**Finding the pressure that gives GaAs (zinc blende) a chosen Young's modulus**

At which pressure does the Young's modulus of GaAs (zinc blende) reach 114.42 GPa, within 0.50 GPa? Calculations with PBEsol in VASP answer this. The choice is limited to 0, 2, 4 and 6 GPa, since runs are possible only there.

The search starts at 0 GPa, which gives 107.54 GPa. Too low at the end of the range: the first run leaves only one side to search. Running 2 GPa next gives 111.91 GPa.

A straight line through the last two runs reaches the target at about 3.1 GPa. The nearest available setting, 4 GPa, gives 114.66 GPa. This is within the tolerance, so the search ends after three runs.